We look for the share of Al replaced by Ge that brings the volume per atom of AlNi (CsCl type) to 11.453 Å³, allowing a tolerance of 0.020 Å³. The calculations use LDA in VASP. Since calculations could be done at 0, 25, 50, 75 and 100 % only, the question must be answered among these values.

At 25 %, the starting point, the result is 11.498 Å³. We are above the target, but one result is not enough to fix the direction. A run at 50 % gives 11.628 Å³.

We moved away from the target, so we reverse and run at 0 %. The result is 11.418 Å³. The results for the adjacent settings 0 % and 25 % straddle 11.453 Å³, and neither is close enough. Of the two, 0 % is nearer, giving 11.418 Å³. Drawing a straight line between the two results, one would expect to reach the target at about 11 %.